We have been working through 11 crystals that contain tantalum to find one with a band gap of 5.610 eV, within 0.090 eV, by calculating the band gap of each candidate in turn with mBJ in VASP. All calculations start from structures that had previously been relaxed with r2SCAN.

The following table lists the candidates together with their mean atomic mass, known in advance.

| candidate | structure | mean atomic mass (u) |
|---|---|---|
| LuScTa2O8 | P2 | 59 |
| Na3TaO8 | I-42m | 31 |
| YTaO4 | C2/c | 56 |
| LaTaPb2O6 | C2/m | 83 |
| LuYTaNbO8 | P2 | 55 |
| LiTaO3 | R3c | 47 |
| TaNbAsP | Pm | 95 |
| YTaO4 | P-4m2 | 56 |
| Ta2O5 | Pmm2 | 63 |
| ScTaO4 | P2_1 | 48 |
| ScTa2AlO8 | P1 | 47 |

For crystals that contain tantalum, previous results indicate that the band gap tends to be smaller where the mean atomic mass is higher, and the choice of the next candidate followed this trend. For LaTaPb2O6, the first candidate, the band gap turned out to be 3.121 eV. This is too low, so we turned next to a crystal with a lower mean atomic mass, namely LuYTaNbO8, whose mean atomic mass is 55 u. It gave 4.331 eV. That was lower than wanted, so the search continued with LiTaO3, which has a lower mean atomic mass at 47 u. Its result was 5.106 eV. The result was too low. We therefore chose a candidate with a lower mean atomic mass, Na3TaO8 with 31 u, and obtained 5.649 eV. With this result the sought crystal had been found, and no further candidates were examined.